Searching crystals that contain oxygen for a given elastic constant C13

This entry searches 14 crystals that contain oxygen for an elastic constant C13 of 115 GPa within 3 GPa, calculating one candidate at a time by MACE-MPA-0 in MACE. The following table collects the volumes per atom of the candidates, taken from earlier calculations.

| candidate | volume per atom (Å³) |
|---|---|
| LuScO3 (P-3m1) | 11.9 |
| ScAl2InO6 (P-3m1) | 10.9 |
| NaLaO2 (I4_1/amd) | 16.6 |
| ZrHgSeO2 (P4/mmm) | 19.3 |
| ScGa2BiO6 (R3) | 11.8 |
| BaTiSO2 (P4/mmm) | 16.4 |
| MgZn8CdO10 (P3m1) | 12.8 |
| MgGeSn2O6 (R3) | 12.7 |
| MgZn5O6 (R3) | 12.4 |
| Ti2CoNiO6 (R3) | 10.6 |
| LiAlO2 (P4_12_12) | 10.9 |
| YScBi2O6 (R3) | 15.2 |
| ScFeAu2O4 (P-3m1) | 13.6 |
| KLaHf2O6 (P4/mmm) | 14.0 |

For crystals that contain oxygen, earlier results show that a lower elastic constant C13 mostly comes with a larger volume per atom. This guides my choice among the candidates.

I start with ScFeAu2O4 and obtain 96 GPa. Since the result lies below the target, I choose a candidate with a smaller volume per atom. It is LuScO3 (11.9 Å³), and the result is 113 GPa. This crystal fits 115 GPa, and it ends the search after two runs.